Picking a crystal with a set elastic constant C44 from crystals with the antifluorite structure

To find a crystal among 13 crystals with the antifluorite structure with an elastic constant C44 of 30 GPa (within 2 GPa), I calculated candidates one at a time using PET-OMAD-S in UPET 0.3.1. Based on earlier calculations, the candidates have the following mean nearest-neighbour distance:

| candidate | mean nearest-neighbour distance (Å) |
|---|---|
| Mg2Pb | 2.96 |
| Na2O | 2.40 |
| Li2Te | 2.79 |
| Rb2S | 3.32 |
| Ga2Pt | 2.56 |
| Mg2Ge | 2.75 |
| Rb2Se | 3.44 |
| Al2Pd | 2.55 |
| Be2B | 1.97 |
| In2Pd | 2.75 |
| Ag2Pt | 2.67 |
| Li2S | 2.45 |
| Rb2Te | 3.65 |

The choice is guided by a trend seen in earlier results for crystals with the antifluorite structure: a larger mean nearest-neighbour distance mostly goes with a lower elastic constant C44.

A first run on In2Pd yields 20 GPa.

Too low. Moving to a smaller mean nearest-neighbour distance, the next candidate is Ag2Pt at 2.67 Å, giving 2 GPa.

That moved away from the target for Ag2Pt, so the rule based on mean nearest-neighbour distance clearly has limits. To bring the value up, Li2S is next, as its mean nearest-neighbour distance is smaller (2.45 Å). The result is 32 GPa.

With that, the search is over, since this crystal meets the target within tolerance.